This section finds the biaxial strain in the (001) plane that gives ZrHf2CN2 (Imm2) a volume per atom of 11.703 Å³. The tolerance is 0.030 Å³. LDA calculations in VASP 6.6.1 are used. Only the settings -1, 0, +1 and +2 % can be used.

The first run, at +2 %, gives 11.927 Å³. So far the value is too high. We know that stretching a crystal usually gives it more volume. The search therefore moves to +1 % and obtains 11.761 Å³. The direction was right, the step too short. We continue to 0 % and get 11.600 Å³. No available setting meets the target. The results for the neighbouring settings 0 % and +1 % bracket 11.703 Å³, but both lie outside the tolerance. +1 % comes closest, at 11.761 Å³. Between the two, a straight line gives about +0.6 %.